### Target formation energy among crystals that contain ruthenium

This page records a search among 10 crystals that contain ruthenium for a formation energy of −0.476 eV/atom, with a tolerance of 0.090 eV/atom. Each candidate is calculated in turn with PBE in CP2K.

The table below gives the mean atomic mass of each candidate, which is already known.

| candidate | structure | mean atomic mass (u) |
|---|---|---|
| TaRuGe | P4/nmm | 118.22 |
| TiNb2Ru3 | P4/mmm | 89.48 |
| Ca2TiRuO6 | P4/mmm | 32.51 |
| NiRu | P4/mmm | 79.88 |
| TaRuCN | R3m | 77.01 |
| La2AlRuO6 | P4/mmm | 50.19 |
| Co2PtRuSi8 | R3m | 53.22 |
| HfRuSi2 | Pmma | 83.93 |
| Al3CoNiRu | P3m1 | 49.94 |
| TiRuSi2 | P4/mmm | 51.28 |

Earlier results for crystals that contain ruthenium show that those with a higher mean atomic mass mostly have a higher formation energy, which guides the choice. We start with TaRuCN, which gives −0.372 eV/atom. Since the value is too high, a crystal with a lower mean atomic mass comes next. That is Co2PtRuSi8, at 53.22 u, and it yields −0.345 eV/atom. With Co2PtRuSi8, the result moves further from the target rather than closer, so the mean atomic mass alone cannot guide the search. We keep going. Since the value is too high, a crystal with a lower mean atomic mass comes next. That is Al3CoNiRu, at 49.94 u, and it yields −0.628 eV/atom. This is below the target, so we move to a crystal with a higher mean atomic mass, namely TiRuSi2 (51.28 u), which gives −0.410 eV/atom. This crystal is the one sought, which ends the search after four runs.